## Crystals that contain iron: which one has the wanted formation energy

The target is a formation energy of -1.86 eV/atom, with a tolerance of 0.06 eV/atom. There are 11 crystals that contain iron to choose from. Each formation energy comes from a PBEsol calculation in GPAW. For reference, the table gives the mean nearest-neighbour distance of all candidates. The numbers are from earlier calculations.

```
candidate            mean nearest-neighbour distance (Å)
MnFe2Co (Imma)                                      2.43
FeNiB2 (Pmn2_1)                                     1.96
Fe4Co5Ni (Cmmm)                                     2.42
Fe2Ni (cubic Laves)                                 2.42
MgFeO3 (R-3)                                        1.90
Fe4Co2SiGe (P-4m2)                                  2.42
BaFePbBiO6 (F-43m)                                  2.12
Fe2SiGe (Pmn2_1)                                    2.32
MnFeCo2Ni4 (P-4m2)                                  2.46
Fe3Ni (Cu3Au type)                                  2.48
MnFeNi2 (I-4m2)                                     2.48
```

Candidates are chosen with one trend in mind. In earlier results for crystals that contain iron, those with a larger mean nearest-neighbour distance mostly show a higher formation energy. First, MnFeCo2Ni4 is calculated. It gives -0.03 eV/atom. The last result is too high. A smaller mean nearest-neighbour distance should help, so MgFeO3 (1.90 Å) is calculated. It gives -1.84 eV/atom. The result is within the tolerance of the target. This crystal is the answer, found after two runs.